## Looking among crystals that contain germanium for a given band gap

Aim: find which of 14 crystals that contain germanium reaches a band gap of 4.92 eV, give or take 0.20 eV. Method HSE06@PBE, program GPAW 26.7.0, one crystal at a time. Structure relaxation was done earlier, with r2SCAN+D3(BJ). The mean atomic mass of each candidate, known before the search:

```
candidate,mean atomic mass (u)
GeSn3Se4S4 (P-3m1),73
GeAs (C2/m),74
GeSnBi4Te8 (Cm),146
GeS2 (Ibam),46
MgGeO3 (Pnma),29
GeSe2 (Ibam),77
GeSn3Se8 (P2/m),88
GeAsSe (Pnna),76
GeSn2Se6 (C2/m),87
Ge2H2O3 (R-3),28
ZrGeTe4 (Cmc2_1),112
MgGeO3 (R-3),29
Al2Ge4O11 (P-1),31
GeBr4 (P-43m),78
```

For crystals that contain germanium, earlier results suggest that the band gap is mostly smaller where the mean atomic mass is higher. I pick candidates on that basis. First candidate: GeSn2Se6. Its band gap comes out as 0.81 eV. The result is too low. Next is Ge2H2O3, with a mean atomic mass of 28 u, which is lower. It gives 6.05 eV. The linear estimate from the last two results is a mean atomic mass of roughly 41 u. The closest remaining candidate is GeS2, at 46 u. Result: 2.99 eV. Drawing a straight line through the last two points, I expect the target near a mean atomic mass of 35 u. I take Al2Ge4O11 (31 u) and get 4.20 eV. Too low, so next a crystal with a lower mean atomic mass: MgGeO3 (Pnma), at 29 u. It gives 4.96 eV. This crystal meets the target of 4.92 eV, and the search is over.